Selection from sheets that contain zirconium by ionisation energy

Which of 12 sheets that contain zirconium has an ionisation energy of 6.88 eV, within 0.10 eV? The ionisation energy is calculated with r2SCAN in GPAW 26.7.0, one candidate at a time. The geometries used here had been relaxed with PBEsol. Previously calculated values of band gap are as follows.

```
candidate	band gap (eV)
ZrHf2Se6	0.76
ZrHf2S6	1.47
ZrTiSe2S2	0.20
ZrHf4TiS12	1.08
ZrHfSe4	0.71
ZrMo2O8	3.67
ZrHfSnS6	1.41
Zr2Hf2Se5S3	0.87
Zr2SeS3	1.05
ZrHfP2ICl	1.36
ZrTe2O8	3.39
ZrSe2	0.70
```

The choice of candidates follows a trend seen in earlier results for sheets that contain zirconium, where a larger band gap mostly goes with a higher ionisation energy. First, ZrHfP2ICl is calculated. Its ionisation energy is 5.80 eV. The value lies below the target, so ZrHfSnS6, whose band gap is larger at 1.41 eV, is calculated next. It gives 6.82 eV. The search ends here, since this crystal meets the target within the tolerance.